At which pressure does the Fermi velocity of MoP (WC type) reach 6.23 ×10⁵ m/s, within 0.01 ×10⁵ m/s? This is answered here by calculations with PBE in CP2K 2026.2. For reference, the available settings are 0, 1.5, 3 and 4.5 GPa, and no others.

At 0 GPa, the first calculation yields 6.09 ×10⁵ m/s. Since the first run already used the outermost setting and fell short, only one side of the range is left to try. With 1.5 GPa, the value comes out at 6.16 ×10⁵ m/s. A linear estimate based on the two most recent runs points to about 3.0 GPa. Running at the nearest setting, 3 GPa, gives 6.23 ×10⁵ m/s. With this, the target of 6.23 ×10⁵ m/s is reached within the tolerance, and no further runs are needed.

Each run mentioned above is listed here, from first to last.

| pressure (GPa) | mean Fermi velocity (×10⁵ m/s) |
|---|---|
| 0 | 6.09 |
| 1.5 | 6.16 |
| 3 | 6.23 |